## Tuning the density of Ta2AsP (Imm2) by biaxial strain in the (001) plane

For Ta2AsP (Imm2), the density should reach 11.94 g/cm³, give or take 0.02 g/cm³. The setting varied is the biaxial strain in the (001) plane, and each run uses PBE in VASP. Runs are available only at the following settings: -3, -2, -1 and 0 %.

Starting at 0 %, the calculation gives 11.59 g/cm³. The value so far is too low. Since stretching a crystal usually lowers its density, the next setting to try is -1 %, and it gives 11.71 g/cm³.

A linear estimate based on the last two runs suggests -2.9 %. Since -3 % is the nearest setting available, that is where the next run goes. It gives 11.94 g/cm³. That falls within the tolerance, which completes the search in three runs.